PdPt3Bi8 (R-3): share of Bi replaced by Sb required for a given density of states near the Fermi level

For PdPt3Bi8 (R-3), the density of states near the Fermi level is to be brought to 0.33 states/eV per atom, within 0.01 states/eV per atom, by choice of share of Bi replaced by Sb. Each run is a calculation with PBE in GPAW. The set of settings for which results can be obtained is limited to 0, 12.5, 62.5, 87.5 and 100 %.

Starting at 12.5 % gives 0.41 states/eV per atom.
The value is too high, and the direction is not yet known. A second run at 62.5 % gives 0.34 states/eV per atom.
The result lies within the tolerance, and the search stops here, after two runs.